The task is to find, among 10 crystals that contain gallium, a crystal whose maximum zone-centre phonon frequency without LO shift is 429.5 cm⁻¹, to within 20.0 cm⁻¹. Each candidate is calculated in turn with PBEsol in VASP.

For each candidate, the bulk modulus is known from earlier calculations:

```
candidate,structure,bulk modulus (GPa)
Al3Ga2Sb4As,R3m,55.79
AlGaO3,R3c,229.74
GaPt5P,P4/mmm,246.53
Ga6Sb3AsP2,P3m1,61.75
Al2GaInO6,P-3m1,204.97
AlGa2SbAs2,Imm2,62.84
GaSb2AsP2,Imm2,59.28
AlGaIn2Sb4,P-42m,46.40
HfZnGa2N4,I-42m,172.26
AlGa4AsP4,Imm2,82.07
```

Among crystals that contain gallium, earlier results show a general pattern: where the bulk modulus is higher, the maximum zone-centre phonon frequency without LO shift is mostly higher as well. This helps guide the search. The first candidate is AlGaO3, with a maximum zone-centre phonon frequency without LO shift of 702.4 cm⁻¹. This is too high, so a crystal with a lower bulk modulus comes next: AlGa4AsP4, with 82.07 GPa. It gives 432.9 cm⁻¹. That is close enough to 429.5 cm⁻¹, and the search ends with this crystal.